Adjusting the strain along [001] under uniaxial stress to set the mean nearest-neighbour distance of Pb4Se3S (P4/mmm)

Calculations at the r2SCAN level in VASP were used to locate the strain along [001] under uniaxial stress at which Pb4Se3S (P4/mmm) attains a mean nearest-neighbour distance of 2.958 Å, to within 0.006 Å. Runs can be carried out only at -4.5, -3, -1.5 and 0 %, with no intermediate settings.

We began at 0 %, which yields 3.039 Å. It is known that stretching a crystal usually moves its atoms apart. As the value reached so far is too high, the search moves to the side this points to, where -3 % gives 2.961 Å. With this result inside the tolerance, the search stops, having taken two runs in total.